**Pressure as a control parameter for the density of BaCaCu2O4 (Amm2)**

This section determines the pressure at which the density of BaCaCu2O4 (Amm2) equals 5.243 g/cm³ to within 0.020 g/cm³, using PBE calculations in VASP. Runs can be performed at 0, 2, 4 and 8 GPa and at no other settings.

A first calculation at 0 GPa gives 5.001 g/cm³. The current value is too low. It is known that pressure raises the density. The search therefore moves to 4 GPa, which yields 5.242 g/cm³. The target, 5.243 g/cm³, is thus reached within the tolerance after two runs.